The question here is the pressure at which the lattice parameter a of ScTaO4 (Cmc2_1) comes to 3.726 Å, within 0.002 Å. It is answered by calculations with PBE in CP2K. Calculations can be done at 0, 3, 6 and 12 GPa and at no other setting.

At 0 GPa, the first run gives 3.735 Å.

It is known that pressure usually shortens the lattice parameters. With the current value too high, the search continues at 3 GPa, which yields 3.725 Å.

This is within the tolerance, and the search ends.